At which pressure does the lattice parameter c of B2PN (P-6m2) reach 6.624 Å, within 0.030 Å? I answer this with LDA calculations in SIESTA. Keep in mind that the calculations cover just 0, 1, 2 and 4 GPa. Values in between were not computed.

The first calculation is at 0 GPa. It gives 6.815 Å.

The current result is too high. I use the fact that pressure usually shortens the lattice parameters to choose the side, and run 1 GPa. The result is 6.629 Å. This is within the tolerance of the target, so I stop here after two runs.